### Finding a given electron affinity among films that contain titanium

Which of 10 films that contain titanium has an electron affinity of 3.82 eV, within 0.08 eV? I calculated the electron affinity for one candidate at a time, using LDA+U in SIESTA. Before these calculations, the structures were relaxed with PBEsol, a different method.

The band gap for each candidate, from earlier calculations:

| candidate | crystal structure | film | band gap (eV) |
|---|---|---|---|
| MgTiO3(11-20) | R-3 | 10.1 Å | 3.2 |
| Ti2O3(100) | Pnma | 3.9 Å | 0.5 |
| TiSiO4(010) | Cmmm | 9.5 Å | 0.9 |
| HfTiO4(110) | Pmc2_1 | 3.6 Å | 4.1 |
| TiGeO4(100) | Pmn2_1 | 5.8 Å | 3.0 |
| TiO2(110) | I4_1/amd | 4.0 Å | 2.3 |
| ZrTiO4(100) | Pmma | 7.8 Å | 2.8 |
| MgTi2O5(001) | Cmcm | 10.0 Å | 2.6 |
| Sr2ZrTiO6(100) | I4/m | 8.4 Å | 3.3 |
| Sr2HfTiO6(100) | I4/m | 8.4 Å | 3.3 |

The choice of candidates rests on earlier results for films that contain titanium: those with a larger band gap mostly have a smaller electron affinity.

1. First candidate: TiGeO4(100), giving 5.04 eV.
2. Above the target. HfTiO4(110) has a larger band gap, 4.1 eV, and gives 3.48 eV.
3. Since the value is too low, the next choice is Sr2ZrTiO6(100), whose band gap is smaller at 3.3 eV. The result is 2.84 eV.
4. Against the rule of thumb, Sr2ZrTiO6(100) moved the value away from the target. The band gap evidently does not decide alone. I continued from there. Since the value is too low, the next choice is MgTiO3(11-20), whose band gap is smaller at 3.2 eV. The result is 3.77 eV.

This is the crystal I was looking for, so the search ends here.